Here the target is an ionisation energy of 6.580 eV for SnS2 (single layer), within 0.020 eV, and the quantity we vary is the share of S replaced by Se. Calculations are done with HSE06 in VASP. Before the calculations, all structures were relaxed with a different method, LDA. Keep in mind that calculations are available only at 0, 50, 75 and 100 %, so the answer has to be one of these settings.

A first run at 50 % gives 6.625 eV. The value is above the target. With only one point we cannot yet tell the direction, so we try 0 %, which gives 7.311 eV. Moving away from the target tells us to reverse. A run at 75 % yields 6.572 eV. This is within the tolerance, so the search stops here.